**Search over biaxial strain in the (001) plane for a target band gap of CdF2 (fluorite)**

At which biaxial strain in the (001) plane does the band gap of CdF2 (fluorite) reach 2.597 eV, within 0.008 eV? LDA calculations in Elk answer this. The geometries were relaxed with r2SCAN prior to these calculations. Calculations are available only at 0, +0.8, +1.6 and +2.4 %.

The search begins at +1.6 % with a result of 2.663 eV. The value is above the target. With one point the direction is unknown, so the next run is at 0 %, giving 2.764 eV. Drawing a straight line through the last two runs puts the target near +2.65 %. The closest available setting is +2.4 %, which gives 2.596 eV. This value is close enough to 2.597 eV, so no further runs are needed. Total: three runs.

The table that follows lists each run described above, in order.

```
strain (%),band gap (eV)
1.6,2.663
0,2.764
2.4,2.596
```